## Finding the share of Al replaced by In at which AlP (zinc blende) reaches a target longitudinal speed of sound

The task is to bring the longitudinal speed of sound of AlP (zinc blende) to 5.488 km/s, within 0.200 km/s, by changing the share of Al replaced by In. Each run is an r2SCAN calculation in GPAW 26.7.0. We can only run the calculation at 0, 25, 50, 75 and 100 %. No other settings are available.

Our first calculation is at 25 %. It yields 6.938 km/s. We are above the target. To find the direction, we also run at 50 %. This gives 6.067 km/s.

A straight line through the last two runs reaches the target at about 67 %. The nearest available setting is 75 %. It gives 5.427 km/s. The value matches 5.488 km/s within the tolerance, and no further run is needed.

The next table gives every run from this text, from first to last.

```
share replaced (%)  longitudinal speed of sound (km/s)
25                                               6.938
50                                               6.067
75                                               5.427
```